The question addressed here is at which biaxial strain in its plane the maximum zone-centre phonon frequency without LO shift of HfTeSe (single layer) reaches 202.9 cm⁻¹, within 1.0 cm⁻¹. It is answered by PBE calculations in CP2K 2026.2. Only the settings 0, +1.2, +2.4 and +4.8 % are accessible to the calculations.

The initial run is made at 0 % and yields 206.9 cm⁻¹. The search began at an extreme of the available settings. The value obtained there was too high, which leaves only settings on one side. Of these, +2.4 % is taken next and gives 197.3 cm⁻¹. From a linear estimate based on the last two runs, the target lies at about +1.0 %. The next run is therefore made at +1.2 %, the nearest available setting, and gives 202.4 cm⁻¹. The result is within the tolerance, so the search is complete after three runs.